The question is which of 8 crystals that contain zirconium has a transverse speed of sound of 4.125 km/s, within 0.070 km/s. We calculate the transverse speed of sound with PET-MAD-S 1.6+D3(BJ) in UPET 0.3.1, one candidate at a time.

Here's the mean atomic mass of each candidate, known before we start.

| candidate | mean atomic mass (u) |
|---|---|
| Zr2Zn4SiGeN8 (P1) | 41.0 |
| ZrHf3Sn4S16 (P2/m) | 67.3 |
| ZrSi3O8 (P2/m) | 25.3 |
| Zr3N4 (Fd-3m) | 47.1 |
| Zr3HfSi4S4 (I4mm) | 57.7 |
| SrZrO3 (cubic perovskite) | 45.4 |
| Ba2ZrSnO6 (P4/mmm) | 58.1 |
| Zr3HfSn4S16 (P2/m) | 60.0 |

For crystals that contain zirconium, the mean atomic mass and the transverse speed of sound have mostly moved in opposite directions in earlier results: a higher mean atomic mass, a lower transverse speed of sound. That tells us where to look next. We start with Zr3HfSi4S4, and its transverse speed of sound comes out at 3.909 km/s. We're under the target, so the next candidate should have a lower mean atomic mass. Zr3N4 has 47.1 u, and it comes out at 4.082 km/s. This result falls within the tolerance, which makes this crystal the one being looked for.